The search is among 12 phosphorus-doped crystals. The target is a gap between filled and empty levels of 0.87 eV, within 0.08 eV. Calculations are made singly, with HSE06 in the unnamed plane-wave code. For each candidate, change in volume per atom has already been calculated. The results are given in the table.

\begin{tabular}{lrrr}
\hline
candidate & crystal structure & defect & change in volume (\%) \\
\hline
Sr3Al2O6 & I4/mmm & P-doped, cell of 44 atoms & 4.31 \\
TiO2 & I4\_1/amd & P-doped, cell of 30 atoms & 5.26 \\
TaNO & P2\_1/c & P-doped, cell of 48 atoms & 2.29 \\
PbTe & rock salt & P-doped, cell of 32 atoms & -0.03 \\
Sr2TiO4 & I4/mmm & P-doped, cell of 35 atoms & 6.62 \\
BaWO4 & I4\_1/a & P-doped, cell of 24 atoms & 5.71 \\
ZnCu2GeSe4 & I-42m & P-doped, cell of 32 atoms & -0.93 \\
LaGaS2O & Pbcm & P-doped, cell of 40 atoms & 3.71 \\
Cd5S4O & I-4m2 & P-doped, cell of 30 atoms & 0.34 \\
Ca2Ta2O7 & Fd-3m & P-doped, cell of 44 atoms & 3.14 \\
Sr2Ca2BiSbO & I4mm & P-doped, cell of 35 atoms & -1.96 \\
Si6Ge3Sn & Imm2 & P-doped, cell of 30 atoms & -0.79 \\
\hline
\end{tabular}

Earlier results for phosphorus-doped crystals show that those with a larger change in volume per atom mostly have a larger gap between filled and empty levels. This is used to guide the choice. First, P-doped TiO2 is calculated. The result is 1.87 eV. The result is too high. A smaller change in volume per atom is therefore sought. P-doped TaNO is chosen (2.29 %), and it gives 2.21 eV. The result for P-doped TaNO does not follow the rule of thumb. It is further from the target. More than the change in volume per atom must matter. The search continues. Since the result is too high, we pick a crystal with a smaller change in volume per atom, namely P-doped ZnCu2GeSe4 (-0.93 %), and get 0.00 eV. A straight line through the last two results puts the target at a change in volume per atom of about 0.34 %. Of the crystals left, P-doped Cd5S4O comes nearest, with 0.34 %. It gives 0.85 eV. The target of 0.87 eV is met by this crystal. The search stops here.